Among 14 crystals of space group C2/m, I look for one whose volume per atom is 9.988 Å³ within 0.900 Å³. Each candidate gets its own SevenNet-0 calculation in SevenNet.

I start from the known mean atomic mass of the candidates, listed here.

```json
[
  {"candidate": "ZrNbW2C4", "mean atomic mass (u)": 75.0},
  {"candidate": "Al2Ga2SiO8", "mean atomic mass (u)": 26.9},
  {"candidate": "Li2AlGaO4", "mean atomic mass (u)": 21.8},
  {"candidate": "Ge4Te2SeS", "mean atomic mass (u)": 82.1},
  {"candidate": "TiMo2SnSe8", "mean atomic mass (u)": 82.5},
  {"candidate": "AlGa6N7", "mean atomic mass (u)": 38.8},
  {"candidate": "Ba4Mg2P3Cl3", "mean atomic mass (u)": 66.4},
  {"candidate": "K4AgAuBi2", "mean atomic mass (u)": 109.9},
  {"candidate": "LaTa3O9", "mean atomic mass (u)": 63.5},
  {"candidate": "Li2Se3C", "mean atomic mass (u)": 43.8},
  {"candidate": "Nb4SiCN2", "mean atomic mass (u)": 55.0},
  {"candidate": "ScIn2Cu3O6", "mean atomic mass (u)": 46.8},
  {"candidate": "HfTi2VO8", "mean atomic mass (u)": 37.8},
  {"candidate": "LuFeAg2O4", "mean atomic mass (u)": 63.8}
]
```

Among crystals of space group C2/m, a higher mean atomic mass has mostly gone with a larger volume per atom in earlier results, and this guides my choice.

For ZrNbW2C4, the first candidate, the volume per atom comes out as 11.305 Å³. Above the target. A crystal with a lower mean atomic mass comes next, Ba4Mg2P3Cl3 with 66.4 u, giving 32.717 Å³. The result for Ba4Mg2P3Cl3 moved away from the target, against the rule of thumb, so the mean atomic mass is not all that counts. I continue the search. A value above the target calls for a lower mean atomic mass. The choice is Li2AlGaO4, whose mean atomic mass is 21.8 u, and its result is 8.744 Å³. Linear estimate from the last two runs: a mean atomic mass of about 24.1 u. Of those left, Al2Ga2SiO8 (26.9 u) is nearest and gives 10.216 Å³. This meets the target: Al2Ga2SiO8 has 10.216 Å³, found in four runs.